The target is a volume per atom of 13.388 Å³ for NiPtSi (half-Heusler), within 0.030 Å³. To find the pressure that gives it, runs with LDA in SIESTA were made. Calculations can only be run at 0, 2.5, 5 and 10 GPa.

With the first setting, 5 GPa, the value is 13.673 Å³.

So far the value is too high. Since pressure lowers the volume per atom, the next setting lies on the side that corrects this, and 10 GPa gives 13.387 Å³. That is close enough to 13.388 Å³, so the search stops after two runs.